Our aim was to locate the biaxial strain in the (0001) plane at which FeSn (P6/mmm) has a volume per atom of 17.94 Å³, allowing a deviation of 0.07 Å³, and we did this through a series of PET-OMat-S calculations in UPET 0.3.1. Our runs are restricted to -1.2, 0, +1.2 and +2.4 %, which means any answer must come from among these points.

We began at 0 % and obtained 18.14 Å³.

Since stretching a crystal usually gives it more volume, and the value found so far was too high, the search shifted to −1.2 %, where the result was 17.81 Å³.

The settings −1.2 % and 0 % are neighbours, and the target of 17.94 Å³ lies between their results, yet both miss it by more than the tolerance allows. The closest result came from −1.2 %, at 17.81 Å³, and a linear interpolation suggests the target would be reached at about −0.7 %.